Which pressure gives InP (zinc blende) a longitudinal speed of sound of 4.972 km/s within 0.009 km/s? Calculations with PBEsol in Quantum ESPRESSO answer this. Runs are restricted to 0, 1, 2 and 3 GPa, with no intermediate settings possible.

Starting from 0 GPa gives 4.800 km/s. Too low a value from the first run, made at the outermost setting, leaves one side to search. Running 2 GPa next yields 4.917 km/s. By a linear estimate, the target lies at about 2.9 GPa. The next run uses 3 GPa, the nearest available, and gives 4.974 km/s. This is within the tolerance, so the search ends after three runs.